### Crystals that contain antimony screened for a given effective electron mass

Calculations with PBE+D3(BJ) in CP2K were run one candidate at a time to find which of 8 crystals that contain antimony had an effective electron mass of 0.31 mₑ, within 0.01 mₑ. The crystal structures had been relaxed beforehand with PBE.

The band gap of each candidate was already known from earlier calculations and is listed below.

| candidate | structure | band gap (eV) |
|---|---|---|
| B4SbP3 | P-43m | 0.95 |
| AlGaSbP | Cm | 0.47 |
| SrMg2Sb2 | P-3m1 | 0.95 |
| Al4SbAs3 | P-43m | 0.74 |
| Al2GaInSb4 | P-4m2 | 0.31 |
| Al4Sb2AsP | P-42m | 0.65 |
| Al8GaInSb10 | Cm | 0.76 |
| B4Sb2AsP | P-42m | 0.82 |

Previous results for crystals that contain antimony pointed to a larger effective electron mass in those with a larger band gap, and this served as the guide for the search.

1. The first candidate was Al2GaInSb4, whose effective electron mass came out at 0.03 mₑ.
2. Because the last result was too low, B4Sb2AsP, with a larger band gap of 0.82 eV, was calculated next and gave 0.31 mₑ.

This was the crystal in question, found after two runs.